### Finding the share of Zn replaced by Mg that gives ZnO (zinc blende) the Young's modulus we want

You wanted to know at which share of Zn replaced by Mg ZnO (zinc blende) has a Young's modulus of 115 GPa, to within 1 GPa. I ran PBEsol in VASP 6.6.1 at several settings to find out. Keep in mind that the calculations can only be done at 0, 25, 50, 75 and 100 %.

Starting at 75 %, the calculation gave 119 GPa. The value was above the target, so I added a run at 25 % to see the direction. That gave 110 GPa. Drawing a straight line through the last two results puts the target near 53 %, so I went to the closest setting, 50 %, and got 115 GPa. That was close enough, so the search ended after three runs.